## Selection of a crystal with a target ionisation energy from films with (110) faces that contain silicon

The aim is to identify which of 11 films with (110) faces that contain silicon has an ionisation energy of 4.823 eV within 0.100 eV. Candidates are calculated one after another with PBE in VASP. For each candidate, the band gap obtained in earlier calculations is shown below.

\begin{tabular}{lrrr}
\hline
candidate & crystal structure & film & band gap (eV) \\
\hline
Si(110) & diamond & 7.7 Å, H-capped & 1.240 \\
SiO2(110) & I-42d & 10.7 Å & 3.660 \\
MgSiN2(110) & I-42d & 8.2 Å & 2.454 \\
Si7Se2S12(110) & – & 14 Å, Se at the surface & 2.131 \\
Y2Si2O7(110) & C2/m & 5.4 Å & 3.680 \\
Si2N2O(110) & Cmc2\_1 & 14.2 Å & 3.655 \\
SiGe2Sn(110) & I-42d & 8.3 Å, H-capped & 1.006 \\
SiC(110) & zinc blende & 4.7 Å, H-capped & 2.724 \\
SiGeO4(110) & I4\_1md & 6.5 Å & 2.833 \\
SnSiO4(110) & I4\_1/amd & 9.3 Å & 1.730 \\
SiS2(110) & I-42d & 13.4 Å & 2.468 \\
\hline
\end{tabular}

For films with (110) faces that contain silicon, it is known from earlier results that a larger band gap is mostly accompanied by a higher ionisation energy. This trend is used to select the next candidate.

A first calculation is made for SnSiO4(110), yielding 7.886 eV. A smaller band gap is sought in the next candidate because the last result lies above the target. This leads to SiGe2Sn(110), with 1.006 eV, which gives 4.588 eV. From the last two results, a linear estimate points to a band gap of roughly 1.058 eV. Among those left, Si(110) is closest with 1.240 eV. It returns 4.793 eV. The target is thereby met within the tolerance, and this crystal is taken as the one looked for.